## Finding the strain along [100] under uniaxial stress at which GaRu2Bi (P2_1) reaches a given volume per atom

The question was which strain along [100] under uniaxial stress gave GaRu2Bi (P2_1) a volume per atom of 16.31 Å³, within 0.01 Å³. It was answered with calculations using PET-OMAD-S in UPET. Only the settings -1.5, -0.75, 0, +0.75 and +1.5 % were available for the runs.

Starting at 0 %, the calculated value was 16.35 Å³.

The run left the value too high. As stretching a crystal usually gives it more volume, the setting was moved to -1.5 %, and the result was 16.29 Å³.

A linear estimate from the last two runs put the target at about -1.00 %, so the next run was made at the nearest available setting, -0.75 %. It gave 16.32 Å³.

This was within the tolerance of the target, and the search ended after three runs.